## Finding the biaxial strain in the (11-20) plane that gives MgB2 (P6/mmm) the wanted product of resistivity and mean free path

I want to find the biaxial strain in the (11-20) plane at which MgB2 (P6/mmm) has a product of resistivity and mean free path of 8.947 ×10⁻¹⁶ Ω m², to within 0.020 ×10⁻¹⁶ Ω m². The runs use PBE in VASP 6.6.1. Runs are possible only at the following settings: -2.4, -1.6, -0.8 and 0 %.

First run: at 0 %, the value is 9.103 ×10⁻¹⁶ Ω m². The starting point was the extreme setting, and the value it produced was too high. Because no setting lies further out, the remaining candidates are all on one side. Running −1.6 % gives 8.771 ×10⁻¹⁶ Ω m². A straight line through the last two runs reaches the target at about −0.75 %. The nearest available setting is −0.8 %, which gives 8.951 ×10⁻¹⁶ Ω m². With this result inside the tolerance, the search is complete after three runs.

Below is the full list of these runs, in the order in which they were run.

\begin{tabular}{lr}
\hline
strain (\%) & resistivity × mean free path (×10⁻¹⁶ Ω m²) \\
\hline
0 & 9.103 \\
-1.6 & 8.771 \\
-0.8 & 8.951 \\
\hline
\end{tabular}